The biaxial strain in the (110) plane that brings KNbO3 (cubic perovskite) to a chosen maximum zone-centre phonon frequency without LO shift

At what biaxial strain in the (110) plane does the maximum zone-centre phonon frequency without LO shift of KNbO3 (cubic perovskite) reach 514.38 cm⁻¹, within 4.00 cm⁻¹? Calculations with SevenNet-0+D3(BJ) in SevenNet 0.13.0 answer the question. Runs were possible at a fixed set of values, namely -2.25, -1.5, -0.75 and 0 %.

At 0 %, the first calculation yields 469.91 cm⁻¹. The first result, from an end of the range, was too low. All remaining settings lie on one side of it. The next choice is −1.5 %. That run returns 513.73 cm⁻¹. This result is close enough to the target of 514.38 cm⁻¹. The search is over after two runs.